### A search of point defects in crystals that contain selenium for a given change in volume per atom

Which of 14 point defects in crystals that contain selenium has a change in volume per atom of 2.3 %, within 0.2 %? The change in volume per atom is calculated with PBEsol in VASP, one candidate at a time.

Below are the candidates with their distance to the site's neighbours, taken from earlier calculations.

```json
[
  {"candidate": "Mg3Zn3Se4S2", "crystal structure": "P-4m2", "defect": "16.7% Fe", "mean distance to neighbours (Å)": 2.3665},
  {"candidate": "Rb2Pd3Se4", "crystal structure": "Fddd", "defect": "Au-doped, cell of 36 atoms", "mean distance to neighbours (Å)": 2.5749},
  {"candidate": "BaCu2Se2", "crystal structure": "I4/mmm", "defect": "P-doped, cell of 25 atoms", "mean distance to neighbours (Å)": 2.2976},
  {"candidate": "In2Fe2SeC", "crystal structure": "P4mm", "defect": "S-doped, cell of 24 atoms", "mean distance to neighbours (Å)": 2.1850},
  {"candidate": "La3CuGeSe7", "crystal structure": "P6_3", "defect": "As-doped, cell of 24 atoms", "mean distance to neighbours (Å)": 2.3257},
  {"candidate": "Y2CdSe4", "crystal structure": "I4_1/amd", "defect": "S-doped, cell of 28 atoms", "mean distance to neighbours (Å)": 2.6890},
  {"candidate": "Mg2Hg2SeS3", "crystal structure": "Fmm2", "defect": "Br-doped, cell of 32 atoms", "mean distance to neighbours (Å)": 2.8797},
  {"candidate": "Zn3Hg3SeS5", "crystal structure": "P3m1", "defect": "In-doped, cell of 36 atoms", "mean distance to neighbours (Å)": 2.5961},
  {"candidate": "MgMnTeSe", "crystal structure": "Cm", "defect": "Bi-doped, cell of 32 atoms", "mean distance to neighbours (Å)": 2.9598},
  {"candidate": "Zn5HgSe6", "crystal structure": "Pm", "defect": "16.7% Cl", "mean distance to neighbours (Å)": 2.8387},
  {"candidate": "MgCdSeS", "crystal structure": "Pmm2", "defect": "N-doped, cell of 24 atoms", "mean distance to neighbours (Å)": 2.0044},
  {"candidate": "PdSeO4", "crystal structure": "C2/c", "defect": "16.7% Ag", "mean distance to neighbours (Å)": 2.1333},
  {"candidate": "Cd3TeSe2", "crystal structure": "P2_1", "defect": "S-doped, cell of 24 atoms", "mean distance to neighbours (Å)": 2.5590},
  {"candidate": "Hg4SeS3", "crystal structure": "P-43m", "defect": "Bi-doped, cell of 32 atoms", "mean distance to neighbours (Å)": 2.7799}
]
```

For point defects in crystals that contain selenium, distance to the site's neighbours and change in volume per atom mostly rise together in earlier results. A larger distance to the site's neighbours thus points to a larger change in volume per atom. This rule is limited to point defects in crystals that contain selenium.

The first candidate is S-doped In2Fe2SeC. Its change in volume per atom comes out at -1.0 %. The result is below the target, so we pick a crystal with a larger distance to the site's neighbours. This is S-doped Cd3TeSe2, with 2.5590 Å. It yields -1.0 %. Since the result is too low, the next choice is Br-doped Mg2Hg2SeS3, with a larger distance to the site's neighbours of 2.8797 Å. The calculation gives 2.6 %. The last two results, joined by a straight line, suggest a distance to the site's neighbours of about 2.8530 Å. Next is Zn5HgSe6 with 16.7% Cl, whose distance to the site's neighbours of 2.8387 Å comes nearest. It gives 9.1 %. Zn5HgSe6 with 16.7% Cl does not follow the rule of thumb. Its result lies further from the target. The distance to the site's neighbours is clearly not the only factor, and the search goes on. Since the result is too high, the next choice is Au-doped Rb2Pd3Se4, with a smaller distance to the site's neighbours of 2.5749 Å. The calculation gives 0.9 %. A straight line through the two latest results hits the target at a distance to the site's neighbours of roughly 2.6199 Å. The best match left is In-doped Zn3Hg3SeS5 with 2.5961 Å. Its value is 2.4 %. This is within the tolerance. The search is complete.